Question: what biaxial strain in the (11-20) plane gives PtSb (NiAs type) a density of 12.48 g/cm³, within 0.02 g/cm³? The runs below use PBE as implemented in VASP. Available settings: -2, -1, 0, +1 and +2 %. Calculations at other settings are not possible.

I start at +1 % and obtain 12.19 g/cm³. So far the result is too low. Because stretching a crystal usually lowers its density, the next run used 0 %. It gives 12.28 g/cm³. From a straight line through the last two points, the target lies at roughly −2.2 %. I use −2 % and get 12.49 g/cm³. This meets the target within the tolerance, which ends the search after three runs.

The table below lists every run described above, in the order I made them.

| strain (%) | density (g/cm³) |
|---|---|
| 1 | 12.19 |
| 0 | 12.28 |
| −2 | 12.49 |